**Looking for the pressure that gives Y2TaN3O (Immm) the wanted lattice parameter c**

Task: tune the pressure until Y2TaN3O (Immm) has a lattice parameter c of 12.148 Å, within 0.010 Å. All runs are CHGNet 0.3.0 in the chgnet package. The available settings are limited to 0, 5, 10 and 15 GPa, and the answer must be sought among these.

Starting point 5 GPa, result 12.059 Å. 0 GPa is the next setting to try, since the current value is too low and pressure usually shortens the lattice parameters. It comes out at 12.150 Å. Close enough to 12.148 Å, so we're done.